This search looks for the share of O replaced by Se that brings the mean nearest-neighbour distance of SrO (rock salt) to 3.05 Å within 0.03 Å. All runs use PBE in Quantum ESPRESSO. Only the settings 0, 25, 50, 75 and 100 % were available for the runs.

A first run is made at 100 % and gives 3.15 Å. With the first setting already at the limit of the range and its result too high, every remaining candidate lies on one side. Next in line is 75 %, with a result of 3.05 Å. This is within the tolerance, and the search ends after two runs.